Tuning the density of states near the Fermi level of NbNiSi (half-Heusler) through the thickness of a film with (110) faces

At what thickness of a film with (110) faces does the density of states near the Fermi level of NbNiSi (half-Heusler) come to 1.21 states/eV per atom, within a tolerance of 0.04 states/eV per atom? This is settled by calculations at the PBE level in CP2K 2026.2. All structures had been relaxed beforehand at the LDA level. Calculations are, however, available only at 3.9, 5.9, 7.9 and 9.8 Å, so the answer must be drawn from these settings alone.

Starting at 5.9 Å, one obtains 0.56 states/eV per atom. The result lies below the target, but one run cannot indicate the direction to move. A second run at 7.9 Å gives 0.42 states/eV per atom. Since the previous step led away from the target, the setting is taken to 3.9 Å on the other side, where the result is 1.22 states/eV per atom. As this is within the tolerance of the target, the search is complete, having required three runs in all.